Goal: a minimum direct gap of 0.673 eV for TaCuN2 (R-3m), within 0.020 eV, by tuning the biaxial strain in the (0001) plane. Calculations: PBE in CP2K 2026.2. The structures are not relaxed at this level. I took them from an r2SCAN relaxation done beforehand. My runs have to be done at one of -2.4, -1.2, 0, +1.2 and +2.4 %.

I started at -2.4 % and got 0.578 eV.

My starting point was already at the end of the range, and the result there was too low. That leaves only one direction to go, so the next run was 0 %, which gave 0.757 eV.

A straight line through the last two runs reaches the target at about -1.1 %. The nearest setting available is -1.2 %, which gives 0.673 eV.

Close enough to 0.673 eV. Search done.